The question is at which pressure the maximum atomic spin moment of CoPd3 (P4/mmm) reaches 1.86 μB, within 0.01 μB. I answered it with LDA calculations in SIESTA. The crystal structures were relaxed beforehand with PBEsol, not with the method used for these values. The settings available are 0, 4, 8 and 16 GPa. No other values can be run.

I started at 0 GPa, which gives 1.95 μB. Too high on the first try, and that try was already at one end of the range. So the remaining candidates all lie on one side, and the next run uses 8 GPa, giving 1.90 μB. Drawing a straight line through the last two points puts the target near 14.4 GPa. The closest setting I can use is 16 GPa, and it gives 1.86 μB. That meets the target within the tolerance, and the search ends here.